Goal: find the pressure at which the minimum direct gap of La2ScGaO6 (Fm-3m) reaches 3.173 eV, within 0.008 eV. Calculated with PBEsol in VASP. The available settings are 0, 5, 10, 15 and 20 GPa. Nothing in between can be run.

Started at 0 GPa. Result: 3.127 eV.
Too low at the first run, which sat at the edge of the settings. So we can only go one way. The next run uses 5 GPa. Result: 3.171 eV.
Close enough to 3.173 eV. Search done after two runs.